### Search among crystals of space group P-3m1 that contain arsenic for a set elastic constant C44

There are 8 crystals of space group P-3m1 that contain arsenic. We need one with an elastic constant C44 of 119.36 GPa within 6.00 GPa. Each candidate is run separately with MACE-MPA-0 in MACE 0.3.16.

The candidates and their formation energy, as found in earlier calculations, are as follows.

| candidate | formation energy (eV/atom) |
|---|---|
| VCrAs2 | -0.29 |
| VMnAs2 | -0.33 |
| SrCd2As2 | -0.64 |
| MgBe2As2 | -0.32 |
| Mg3AsP | -0.60 |
| BaSrCd4As4 | -0.64 |
| VWAs2 | -0.16 |
| VMoAs2 | -0.33 |

For crystals of space group P-3m1 that contain arsenic, earlier results show a trend: those with a higher formation energy mostly have a higher elastic constant C44. The search uses this.

First candidate: SrCd2As2. Its elastic constant C44 is 22.94 GPa. The result is below target. We move to a higher formation energy and pick VMnAs2 (-0.33 eV/atom). Result: 118.89 GPa. This is the crystal that was looked for. The search ends after two runs.